This search looks for the biaxial strain in its plane that brings the ionisation energy of WS2 (single layer) to 5.338 eV within 0.010 eV. All runs use PBE in SIESTA 5.4.2. At present, the calculations can be carried out at 0, +1.2, +2.4 and +4.8 % only.

The search begins at 0 %, which gives 5.629 eV.

Starting from an end setting gave a result that is too high. The search therefore proceeds in the one direction left open, to +1.2 %, where the result is 5.553 eV.

A straight line through the last two runs reaches the target at about +4.6 %. The nearest available setting is +4.8 %, which gives 5.343 eV.

With this result inside the tolerance, no further runs are needed.